At which biaxial strain in the (10-10) plane does Rh3Si2 (P-3m1) reach a strain normal to the plane of 1.7 %, to within 0.3 %? This is settled by PBEsol calculations run in GPAW 26.7.0. We can run at -3, -1.5, +1.5 and +3 %, with nothing in between.

First run at -3 %: 3.2 %. Result too high at this point. It is known that a crystal that is stretched in a plane usually gets thinner across it. Following that, +1.5 % was tried and gave -1.4 %. Drawing a straight line through the two latest results puts the target at about -1.5 %, so -1.5 % is used as the nearest available setting. Result: 1.5 %. That is within tolerance, so the search stops here.